Using PBEsol in the unnamed plane-wave code, we determined the biaxial strain in the (001) plane required for the density of states at the Fermi level of KLaRuO4 (I4mm) to equal 0.632 states/eV per atom within 0.020 states/eV per atom. Runs are available at 0, +1.5, +3 and +4.5 % and at no other settings.

The search started at +3 %, where the value obtained was 0.709 states/eV per atom. The value is too high, and one point alone does not indicate the direction of the trend. A second run at +1.5 % gave 0.625 states/eV per atom. The result is within the tolerance, and no further runs were needed. In total the search took two runs.